Using MACE-MPA-0+D3(BJ) in MACE, the biaxial strain in the (100) plane was adjusted from run to run to bring the volume per atom of CsLuS2O8 (C2/m) to 18.49 Å³, within 0.02 Å³. The available settings are limited to 0, +0.5, +1 and +1.5 %.

The search begins at +1 %, which yields 18.35 Å³.

It is known that stretching a crystal usually gives it more volume. As the value at this point was too low, +1.5 % was chosen next and returned 18.48 Å³.

The value is accepted, being within the tolerance, and the search ends.